This part looks for the share of Ge replaced by Sn that gives GeSeS (P3m1) a mean nearest-neighbour distance of 2.49 Å, within 0.01 Å. All runs use r2SCAN+D3(BJ)-ATM in the unnamed plane-wave code. Calculations are only available at the following settings: 0, 33.3, 66.7 and 100 %.

We start at 0 %, which gives 2.47 Å. A first run at the outermost setting gave a value that was too low. The only way to go from there is toward the other end, so we tried 66.7 % next and got 2.52 Å. Drawing a straight line through the last two results puts the target at about 27 %. We run at 33.3 %, the closest setting available, and get 2.50 Å. That is within the tolerance, so the search stops here.